**Finding the biaxial strain in the (0001) plane at which Lu4Ti3O12 (R-3) reaches a given band gap**

Using FLEUR and PBEsol, we sought the biaxial strain in the (0001) plane at which the band gap of Lu4Ti3O12 (R-3) comes to 3.094 eV, with a tolerance of 0.020 eV. All crystal structures had been relaxed with r2SCAN before these calculations. The calculations are limited to -3, -2, -1 and 0 %.

The run at -2 % comes first and gives 3.031 eV. That is too low, and one run does not show which way to go, so a second run follows at 0 %. It gives 2.684 eV. Since the last step led away from the target, a run at -3 % on the opposite side follows, yielding 3.098 eV. This lies close enough to the target of 3.094 eV, and the search is complete after three runs.